Search among crystals of three elements for a target volume per atom

To find which of 10 crystals of three elements reaches a volume per atom of 18.146 Å³ within 0.600 Å³, the volume per atom is calculated for one candidate after another with LAK in VASP. The mean atomic mass of each candidate is already known and is listed below.

```json
[
  {"candidate": "SiGeO4 (P2_1)", "mean atomic mass (u)": 27.5},
  {"candidate": "SiPbP2 (I-42d)", "mean atomic mass (u)": 74.3},
  {"candidate": "TiWC2 (R-3m)", "mean atomic mass (u)": 63.9},
  {"candidate": "ZrFe2Si2 (I4/mmm)", "mean atomic mass (u)": 51.8},
  {"candidate": "Sr2HfO4 (I4/mmm)", "mean atomic mass (u)": 59.7},
  {"candidate": "ScTlS2 (P6_3/mmc)", "mean atomic mass (u)": 78.4},
  {"candidate": "SiGe2Pb (Pmm2)", "mean atomic mass (u)": 95.1},
  {"candidate": "BaPbO3 (I4/mcm)", "mean atomic mass (u)": 78.5},
  {"candidate": "In2TeO2 (I4/mmm)", "mean atomic mass (u)": 77.8},
  {"candidate": "Sr2SeS (P4/mmm)", "mean atomic mass (u)": 71.6}
]
```

In earlier results for crystals of three elements, the volume per atom is mostly larger when the mean atomic mass is higher. This is used to choose the next candidate.

The first candidate is SiGe2Pb, with a calculated volume per atom of 27.806 Å³. The value is above the target, so TiWC2 comes next. Its mean atomic mass, 63.9 u, is lower, and its result is 10.369 Å³. A linear estimate from the last two results gives a mean atomic mass of about 77.8 u. The closest remaining candidate is In2TeO2 (77.8 u), which yields 18.476 Å³. This crystal meets the criterion, so no further candidates are checked.